So here's the problem: of 14 crystals that contain cadmium, which one has a band gap of 0.29 eV, to within 0.07 eV? We'll compute the band gap one candidate at a time, with PBE in CP2K. Just so it's clear, the relaxation of the structures was done earlier, with LDA.

The mean atomic mass of every candidate is known in advance, so here it is.

| candidate | structure | mean atomic mass (u) |
|---|---|---|
| LiCdAu2Pt4 | Pmmm | 161.70 |
| V4CdHgO8 | F-43m | 46.05 |
| Mg2CdHg2S5 | I-4m2 | 72.25 |
| CdCuW2O8 | P2 | 55.97 |
| CdSnO3 | C2/m | 55.82 |
| CdCoF4 | P4/mmm | 41.22 |
| LiCdAu2Pd4 | Pmmm | 117.37 |
| CdHgTeS | R3m | 118.16 |
| MgZnCdHg3Te6 | P1 | 130.79 |
| MgCdSn2O4 | P4mm | 54.77 |
| MgZn3CdS5 | R3m | 49.32 |
| LiCdCo4Au2 | Pmmm | 93.63 |
| Mg3Zn2Cd3S8 | Pm | 49.84 |
| CdHgTeS | P3m1 | 118.16 |

For crystals that contain cadmium, the mean atomic mass and the band gap have mostly moved in opposite directions in earlier results: a higher mean atomic mass, a smaller band gap. That tells us where to look next.

For the first run we take Mg3Zn2Cd3S8 and get 2.00 eV. We're over the target, so the next candidate should have a higher mean atomic mass. LiCdAu2Pt4 has 161.70 u, and it comes out at 0.00 eV. Too low. We go to a lower mean atomic mass and take MgZnCdHg3Te6, whose mean atomic mass is 130.79 u. That gives 0.32 eV. So this crystal is the match, and the search ends after three runs.